Finding the share of Ta replaced by V at which Ta2O5 (C2/c) reaches a target lattice parameter b

Which share of Ta replaced by V gives Ta2O5 (C2/c) a lattice parameter b of 4.718 Å, to within 0.010 Å? This is determined by calculations with PBEsol in GPAW. No settings other than 0, 25, 50, 75 and 100 % can be run.

The first run, at 100 %, gives 4.653 Å. The value from the first run, taken at a range limit, is under the target. The search continues on the one open side with 50 %, which gives 4.776 Å. A straight line through the last two runs reaches the target at about 74 %. The nearest available setting is 75 %, which gives 4.725 Å. This is within the tolerance, and the search ends after three runs.

The runs are summarized below in the order in which they were performed.

| share replaced (%) | b (Å) |
|---|---|
| 100 | 4.653 |
| 50 | 4.776 |
| 75 | 4.725 |